This search aimed to find the biaxial strain in the (0001) plane that brings the maximum zone-centre phonon frequency without LO shift of ScInN2 (R-3m) to 596 cm⁻¹, within 2 cm⁻¹. All runs used PBEsol in Quantum ESPRESSO. Calculations could be set up at -3.6, -2.4, -1.2 and 0 % and at no other settings.

We started at 0 %, which gave 582 cm⁻¹. After the first run at the end of the range gave too low a value, the only settings left were on one side of it. We ran -1.2 % next. The result was 596 cm⁻¹. This was within the tolerance, so the search ended after two runs.